## Which of the crystals that contain oxygen has the wanted shear modulus

There are 17 crystals that contain oxygen to choose from, and the goal is a shear modulus of 66.2 GPa within 3.0 GPa. Candidates are calculated in turn with PBE in the unnamed plane-wave code. The table lists the formation energy for each candidate, as obtained in earlier calculations.

```
candidate   structure  formation energy (eV/atom)
Zn2GeSnO6          R3                      −1.491
ZnCdO2         P4/mmm                      −1.039
ZrHfSi2O8        C222                      −2.838
WPbO4        I4_1/amd                      −1.922
ZrTeO           P2_13                      −1.953
InAsO4           Cmmm                      −1.210
BeAlGaO4       P2_1/m                      −2.461
CaHfAl2O6      P4/mmm                      −2.868
Ba3Sn2O7       I4/mmm                      −2.269
Ba2NbRuO6       Fm-3m                      −2.413
Zr2NbO6          Immm                      −2.972
KHf2TiO6        Fm-3m                      −2.437
Mg4ZnO5          R-3m                      −2.401
ZnCdGe2O6          R3                      −1.459
KBa4Bi3O       I4/mcm                      −1.266
Mg2Zn3CdO6         C2                      −1.731
NaLiTaNbO6         R3                      −2.590
```

The choice follows a trend seen in earlier results for crystals that contain oxygen: those with a higher formation energy mostly have a lower shear modulus.

First up is WPbO4. Its shear modulus comes out at 16.8 GPa.

To bring the value up, the next candidate has a lower formation energy: Zr2NbO6 (−2.972 eV/atom). The result is 97.4 GPa.

A linear estimate from the last two points places the target near a formation energy of −2.566 eV/atom. The nearest candidate left is NaLiTaNbO6 (−2.590 eV/atom), which gives 54.3 GPa.

A straight line through the last two results puts the target at a formation energy of about −2.695 eV/atom. Of the remaining candidates, ZrHfSi2O8 comes closest with −2.838 eV/atom, and it gives 66.5 GPa.

With this result inside the tolerance, the search is complete after four runs.